Using MACE-MPA-0 in MACE 0.3.16, we search for the biaxial strain in the (001) plane at which the mean nearest-neighbour distance of Cd4SeS3 (Pmm2) equals 2.588 Å, give or take 0.001 Å. Calculations are available only at -0.8, 0, +0.8 and +1.6 %, so the answer has to be one of these settings.

We begin at 0 % and obtain 2.591 Å. Because stretching a crystal usually moves its atoms apart and the current value is too high, the search moves to −0.8 %. The result there is 2.588 Å. This lies within the tolerance, so 2.588 Å counts as reached after two runs in total.